### Finding the strain along [110] under uniaxial stress at which MgHg4S5 (I-4) reaches a target transverse strain

This search varies the strain along [110] under uniaxial stress for MgHg4S5 (I-4) until its transverse strain comes within 0.100 % of 1.186 %. Each run uses PBEsol in VASP 6.6.1. Runs are possible only at -3, -1.5, +1.5 and +3 %.

We start at +1.5 % and get -0.605 %. Because a crystal that is stretched in one direction usually shrinks across it, a value that is too low calls for a step toward -3 %. That run yields 1.214 %. The value falls within the tolerance. No further run is needed.